# LuAl6Cu6 (Immm): reaching a set density by adjusting biaxial strain in the (001) plane

The question for LuAl6Cu6 (Immm) is at which biaxial strain in the (001) plane its density reaches 6.189 g/cm³, within 0.010 g/cm³. I am answering it with PBE calculations in GPAW. My runs are restricted to -1.6, -0.8, 0, +0.8 and +1.6 %.

My first calculation was at 0 %. The result is 6.291 g/cm³. The value so far was too high. Since stretching a crystal usually lowers its density, I moved to +0.8 %, on the side this points to, and obtained 6.218 g/cm³. The direction was right, but the step was too short. The next run, further on at +1.6 %, gives 6.146 g/cm³. Neither +0.8 % nor +1.6 % gives a result within the tolerance, although they are neighbouring settings and the target of 6.189 g/cm³ lies between their results. The nearest I can get is +0.8 %, with 6.218 g/cm³. By a straight line between the two results, the target would be reached at about +1.12 %.

Below is the full list of my runs up to this point, given in the order I ran them.

```
strain (%)  density (g/cm³)
0                     6.291
0.8                   6.218
1.6                   6.146
```